## Setting the Fermi velocity of ZrNbNi2 (Pm) by way of the strain along [010] under uniaxial stress

The aim is to find the strain along [010] under uniaxial stress at which ZrNbNi2 (Pm) has a Fermi velocity of 2.08 ×10⁵ m/s, to within 0.01 ×10⁵ m/s. The runs use PBEsol in VASP. Calculations can be done at -3.6, -2.4, -1.2 and 0 % and at no other setting.

At 0 %, the result is 1.89 ×10⁵ m/s. Too low on the first run, at the edge of the range. Only one direction is left to search. With -1.2 %, the result is 1.93 ×10⁵ m/s. Closer, but not there yet. We continue to -3.6 % and get 2.09 ×10⁵ m/s. Good enough. The search is finished. By interpolation between the runs, the exact target of 2.08 ×10⁵ m/s would lie at about -3.45 %.

Here are the runs from this text, listed in order.

| strain (%) | mean Fermi velocity (×10⁵ m/s) |
|---|---|
| 0 | 1.89 |
| -1.2 | 1.93 |
| -3.6 | 2.09 |